The task is to determine at which biaxial strain in the (0001) plane the mean nearest-neighbour distance of Zn5CdO6 (P3m1) comes to 2.005 Å within 0.001 Å. Each run is a PBE calculation in VASP. In this exercise the calculations can be carried out only at the settings -1.5, -1, -0.5 and 0 %, so the answer must be chosen from among these values.

We begin at 0 % and obtain 2.013 Å. At this stage the value is too high. It is known that stretching a crystal usually moves its atoms apart, and so the setting -0.5 % should bring the value closer to the target. The run gives 2.011 Å. We are closer but not yet there, so we continue in the same direction to -1 %, where we find 2.008 Å. If the last two results are joined by a straight line, the target falls at about -1.50 %. We calculate at -1.5 %, the available setting nearest to it, and get 2.005 Å. This falls within the tolerance, and with it the search ends after four runs in all.